For HfPtSe4 (C2/m), find the biaxial strain in the (100) plane that gives a density of 8.188 g/cm³, to within 0.010 g/cm³. You compute each setting with rev-vdW-DF2 in VASP. Only the settings -2.4, -1.6, -0.8 and 0 % are available for runs.

Run one uses 0 % and returns 8.112 g/cm³.

So far the result is too low. We know that stretching a crystal usually lowers its density. This tells us which side to search, and the next run uses -0.8 %, which gives 8.186 g/cm³. This lies within the tolerance, so the search stops.